Which of 10 crystals of space group R3 has a maximum zone-centre phonon frequency without LO shift of 704 cm⁻¹, within 10 cm⁻¹? Candidates are calculated one by one with PBE in the unnamed plane-wave code. The bulk modulus of every candidate is known from earlier calculations and listed below.

| candidate | bulk modulus (GPa) |
|---|---|
| Ti2CdGeO6 | 107.78 |
| AlGa5As6 | 61.88 |
| Ge3Sn3N8 | 122.04 |
| Mg2TiSiO6 | 173.47 |
| Mg2HfSiO6 | 152.19 |
| HfCd2SnO6 | 160.11 |
| ScAlBi2O6 | 139.62 |
| Mg2ZrTiS6 | 72.31 |
| AlGaIn2S6 | 78.94 |
| Mg2ZrSiO6 | 149.70 |

The choice rests on earlier results for crystals of space group R3. There, the maximum zone-centre phonon frequency without LO shift is mostly higher where the bulk modulus is higher.

1. A first run on Mg2HfSiO6 returns a maximum zone-centre phonon frequency without LO shift of 689 cm⁻¹.
2. Below target, so HfCd2SnO6 is chosen for its higher bulk modulus of 160.11 GPa. It yields 700 cm⁻¹.

That matches 704 cm⁻¹ within the tolerance, so this is the crystal.